Our target is a maximum zone-centre phonon frequency without LO shift of 222.7 cm⁻¹, within 20.0 cm⁻¹, among 14 crystals of space group R3m. Candidates are calculated one at a time with PBEsol in VASP.

The following table collects the volume per atom for each candidate, as obtained in earlier calculations.

```
candidate    volume per atom (Å³)
YScAl2N4                    10.51
CuAuI2                      29.18
AlGa3Sb4                    28.78
ZnBe3Te4                    23.55
MgZn3HgS5                   21.06
Al2In3P5                    23.34
Mg2SeS                      24.27
CuGeAsSe                    21.51
Cs2TiBr3Cl3                 31.52
AlCuO2                      11.01
Li3VTe3S                    30.52
LiAlTe2                     29.16
Ga5SbAs3P                   23.29
Ca2TeSe                     38.49
```

Earlier results for crystals of space group R3m show that those with a larger volume per atom mostly have a lower maximum zone-centre phonon frequency without LO shift, and we use this to guide the choice among them.

Calculating MgZn3HgS5 first, we find a maximum zone-centre phonon frequency without LO shift of 389.2 cm⁻¹.

This is too high, so we turn to a crystal with a larger volume per atom: AlGa3Sb4, whose volume per atom is 28.78 Å³. It gives 320.6 cm⁻¹.

Being above the target, this calls for a candidate with a larger volume per atom. Cs2TiBr3Cl3, at 31.52 Å³, gives 318.4 cm⁻¹.

To bring the result down, we pick a crystal with a larger volume per atom, namely Ca2TeSe (38.49 Å³), and obtain 222.3 cm⁻¹.

This is within the tolerance of the target value, so this crystal is the one we were looking for, found after four runs.